Finding the pressure that gives TaNbC2 (R-3m) a chosen lattice parameter c

This section records a search for the pressure at which the lattice parameter c of TaNbC2 (R-3m) equals 15.4850 Å to within 0.0050 Å. All runs used PET-OMat-S in UPET. I can only run the calculation at the following settings: 0, 1.5, 3 and 6 GPa.

I started at 0 GPa, which gives 15.5885 Å. The current value is too high. From physics, pressure usually shortens the lattice parameters. The next setting is therefore 1.5 GPa, and there the value is 15.5624 Å. The linear estimate from the last two runs is about 5.9 GPa. I used 6 GPa, the nearest setting available, and it gives 15.4871 Å. That result lies close enough to the target of 15.4850 Å, and the search stops after three runs.